The elastic constant C11 of crystals with the rock-salt structure and a search for a target value

Which of 9 crystals with the rock-salt structure has an elastic constant C11 of 287 GPa, within 6 GPa? We calculate the elastic constant C11 with r2SCAN in VASP, one candidate at a time.

From earlier calculations, each candidate has a known volume per atom. The table collects them.

```
candidate	volume per atom (Å³)
LuS	19.396
BaSe	37.132
MgSe	20.388
YAs	24.708
YSb	29.960
YN	14.672
YBi	31.700
YP	22.926
SnC	13.434
```

Earlier results give us a rule of thumb for crystals with the rock-salt structure. When the volume per atom is larger, the elastic constant C11 is mostly lower. This guides which candidate we try. The first candidate is YP. Its elastic constant C11 comes out as 206 GPa. Too low. The next candidate should have a smaller volume per atom. We choose YN, whose volume per atom is 14.672 Å³, and get 336 GPa. Draw a straight line through the last two results. It reaches the target near a volume per atom of 17.783 Å³. The closest remaining candidate is LuS (19.396 Å³), and it gives 288 GPa. This is the crystal we were looking for.